Searching among crystals that contain bismuth for a given minimum direct gap

Which of 11 crystals that contain bismuth has a minimum direct gap of 2.6 eV, within 0.1 eV? The minimum direct gap is calculated with PBE+D3(BJ) in CP2K 2026.2, one candidate at a time. The formation energy of each candidate is known from earlier calculations:

| candidate | structure | formation energy (eV/atom) |
|---|---|---|
| Li3Bi | Fm-3m | -0.59 |
| LiBiCl4 | C2/m | -1.37 |
| CaMg2Bi2 | P-3m1 | -0.56 |
| Bi2Sb2Te5S | Pm | -0.22 |
| Ca4BiI5 | I4/mmm | -1.63 |
| AgBiS2 | R-3m | -0.36 |
| AlBiO3 | R3c | -2.15 |
| CsBiO2 | R-3m | -1.26 |
| RbBiO2 | R-3m | -1.32 |
| LiBiBr4 | C2/m | -1.23 |
| HgBiO2 | C2/m | -0.74 |

The formation energy serves as a guide here, since earlier results for crystals that contain bismuth show that a higher formation energy mostly comes with a smaller minimum direct gap.

The first candidate is Li3Bi, with a minimum direct gap of 1.4 eV. The value falls short of the target, so the next candidate has a lower formation energy. LiBiCl4, at -1.37 eV/atom, gives 3.0 eV. Linear estimate: formation energy ≈ -1.18 eV/atom. Closest remaining candidate: LiBiBr4, at -1.23 eV/atom. Result: 2.6 eV. It meets the target 2.6 eV, and the search ends with this crystal.